Identifying a crystal with a given band gap among crystals of space group I-42m

Among 8 crystals of space group I-42m, the crystal with a band gap of 0.836 eV, within 0.100 eV, was searched for by calculating candidates individually with TASK in GPAW 26.7.0. All calculations were carried out on structures relaxed beforehand with PBEsol.

The mean atomic mass of every candidate is known in advance and is given in the following table.

| candidate | mean atomic mass (u) |
|---|---|
| AlGa2InP4 | 50.6 |
| Zr2HfSnO8 | 50.6 |
| ZrHf2TiSe8 | 94.0 |
| ZrHf2TiO8 | 52.0 |
| Zn2GaCuS4 | 49.0 |
| Be2GaCuS4 | 34.9 |
| ZnAg2SnS4 | 66.0 |
| Zr2HfTiO8 | 44.7 |

Earlier data for crystals of space group I-42m suggest that the mean atomic mass and the band gap vary in opposite directions: where the mean atomic mass is higher, the band gap is mostly smaller. The choice of candidates followed this pattern. The first candidate, Zn2GaCuS4, gave a band gap of 2.550 eV. With the result above the target, the search moved to ZnAg2SnS4, whose mean atomic mass is higher at 66.0 u, and obtained 1.154 eV. To lower the value, a candidate with a higher mean atomic mass was selected. ZrHf2TiSe8, with 94.0 u, gave 0.796 eV. As the value lies within the tolerance, this is the crystal sought, found after three runs.